Finding a crystal with a wanted minimum optical phonon frequency among crystals of three elements

I searched 10 crystals of three elements for a minimum optical phonon frequency of 38.9 cm⁻¹, allowing 4.0 cm⁻¹. The calculations were made with LDA in the unnamed code, one candidate after another. As a starting point, here are the bulk moduli of the candidates from earlier calculations.

| candidate | bulk modulus (GPa) |
|---|---|
| TiWO4 (Cmmm) | 275.46 |
| Ta2AsP (Imm2) | 213.00 |
| HfWN2 (P-6m2) | 338.81 |
| NiAuSn8 (C222) | 70.19 |
| Ti2CoCu (P2_1/m) | 151.75 |
| CePdSn (half-Heusler) | 100.66 |
| ZrHfC (Pmn2_1) | 181.90 |
| WMoSi4 (Cmmm) | 232.83 |
| InMo3S3 (P6_3/m) | 48.06 |
| NiPdSi2 (P2_1/m) | 188.30 |

For crystals of three elements, earlier results indicate that the minimum optical phonon frequency is mostly higher where the bulk modulus is higher. The choice of candidates followed this. I began with Ti2CoCu, whose minimum optical phonon frequency came out as 105.9 cm⁻¹. This value is too high. A lower bulk modulus was called for, so I chose InMo3S3, at 48.06 GPa, which gave 40.6 cm⁻¹. That result identifies the crystal I was looking for, and no further candidates were examined.